# Matching a required bulk modulus within crystals of space group Pm-3m

Candidates are taken from 10 crystals of space group Pm-3m and calculated one by one with UPET 0.3.1 at the PET-MAD-S 1.6 level, until one has a bulk modulus within 8 GPa of 53 GPa. The mean nearest-neighbour distance of each candidate is known from earlier calculations:

```
candidate  mean nearest-neighbour distance (Å)
Ti4C3N                                  2.1580
Y4PTe3                                  3.0229
Y4PSe3                                  2.8691
Ca3AsBr3                                2.9625
LiAlAg2                                 2.7241
Ga3AlAs4                                2.6557
Y4PS3                                   2.7814
BaSr3S4                                 3.0772
Ca3SnSe4                                2.9814
ScAl3N4                                 2.0909
```

Trend used for selection, valid for crystals of space group Pm-3m: a larger mean nearest-neighbour distance usually goes with a lower bulk modulus, according to earlier results.

First calculated: LiAlAg2, with a bulk modulus of 72 GPa.

The value is too high. Y4PS3, whose mean nearest-neighbour distance is larger at 2.7814 Å, is calculated next and gives 91 GPa.

The result for Y4PS3 moved away from the target, contrary to the rule of thumb. Mean nearest-neighbour distance is therefore not the only factor. Since the value is above the target, Ca3SnSe4 is chosen for its larger mean nearest-neighbour distance (2.9814 Å). Result: 54 GPa.

Search complete: this crystal meets 53 GPa.